**Finding the pressure that gives Ta (bcc) a chosen change in volume per atom**

We want to know at which pressure the change in volume per atom of Ta (bcc) comes to -5.6 %, allowing a deviation of 0.2 %. Calculations with PBE in GPAW give the answer. Keep in mind that the settings are fixed in advance. Only 4, 8, 12 and 16 GPa can be used.

A first calculation at 8 GPa yields -3.8 %. The result lies too high. One point alone does not show the trend, so we add a run at 16 GPa, which yields -7.0 %. If we draw a straight line through the last two results, it meets the target at roughly 12.5 GPa. We use the closest setting, 12 GPa, and obtain -5.5 %. With this result close enough to -5.6 %, the search ends after three runs.

The runs discussed above are gathered in the following table, listed in the order they were carried out.

| pressure (GPa) | change in volume (%) |
|---|---|
| 8 | -3.8 |
| 16 | -7.0 |
| 12 | -5.5 |